We now ask which of 9 crystals of space group I4/mmm has an effective electron mass of 0.348 mₑ, within 0.010 mₑ. The effective electron mass is calculated with PBEsol in Quantum ESPRESSO, one candidate at a time.

The table below summarizes the minimum direct gap of each candidate, taken from earlier calculations.

| candidate | minimum direct gap (eV) |
|---|---|
| Y2Ga3N5 | 0.40 |
| Ca4P2O | 1.39 |
| K2MgI4 | 2.91 |
| Rb2MgF4 | 6.55 |
| AlIn4N5 | 1.08 |
| Y3InN4 | 0.82 |
| La2TeO2 | 2.12 |
| Sc2AlInN4 | 0.85 |
| Ca2HfO4 | 3.85 |

To choose among the candidates, we use a trend seen in earlier results for crystals of space group I4/mmm: those with a larger minimum direct gap mostly show a larger effective electron mass. For Y3InN4, the first crystal we calculate, the effective electron mass is 0.274 mₑ. Since the value is too low, the next candidate should have a larger minimum direct gap. We take Ca4P2O, with 1.39 eV, which gives 0.280 mₑ. We are below the target, and a crystal with a larger minimum direct gap comes next: La2TeO2, at 2.12 eV. Its result is 0.536 mₑ. At this point the search has found no crystal that fits. The wanted minimum direct gap should lie between 1.39 eV and 2.12 eV, as the results and the guiding rule indicate, and no candidate left to try lies in that range. Across three runs, the closest value was 0.280 mₑ, for Ca4P2O.